The goal was to identify which of 14 crystals of the NiAs type has a lattice parameter a of 2.77 Å to within 0.04 Å. For this purpose, the lattice parameter a was calculated with SevenNet-0 in SevenNet, one candidate after another.

The table below gives the known mean atomic mass for every candidate.

| candidate | mean atomic mass (u) |
|---|---|
| CoTe | 93.27 |
| FePd | 81.13 |
| PtPb | 201.14 |
| CuSn | 91.13 |
| PdSb | 114.09 |
| PdTe | 117.01 |
| VSe | 64.96 |
| PtGe | 133.86 |
| LaAs | 106.92 |
| PtTe | 161.34 |
| HfN | 96.25 |
| TaS | 106.50 |
| GeSn | 95.67 |
| MnSb | 88.35 |

The choice of candidates was guided by earlier results for crystals of the NiAs type, in which a higher mean atomic mass mostly goes together with a larger lattice parameter a.

1. The initial calculation, for CuSn, gives 4.20 Å.
2. This is above the target, so we turned to a crystal with a lower mean atomic mass, namely FePd (81.13 u), which gives 2.75 Å.

FePd meets the target with 2.75 Å, after two runs in total.